Question: at which biaxial strain in the (0001) plane does the mean nearest-neighbour distance of AlBN2 (P3m1) reach 1.643 Å, within 0.001 Å? We answer this with WC calculations in ABINIT 10.8.3. Only the settings -3, -2, -1 and 0 % are available for runs.

We start at 0 %. The result is 1.658 Å.

The last result is too high. The relevant physics is that stretching a crystal usually moves its atoms apart. −1 % lies on the side this suggests. Its result is 1.653 Å.

From a linear estimate, the target lies at about −3.0 %. We pick −3 %, the nearest available setting, and get 1.643 Å.

That is close enough to 1.643 Å. We stop after three runs.